This report covers a search for the biaxial strain in the plane normal to [001] that gives Rh (fcc) a volume per atom of 14.11 Å³ within 0.02 Å³, based on r2SCAN calculations in the unnamed code. Calculations are restricted to the settings 0, +0.5, +1, +1.5, +2, +2.5 and +3 %.

Starting at 0 %, the result is 13.73 Å³. The result so far is too low, and stretching a crystal usually gives it more volume. On that basis the search continues with +1 %, which returns 13.89 Å³. A straight line through the last two runs reaches the target at about +2.37 %. The nearest available setting, +2.5 %, gives 14.11 Å³. This is within tolerance of the target, and the search ends.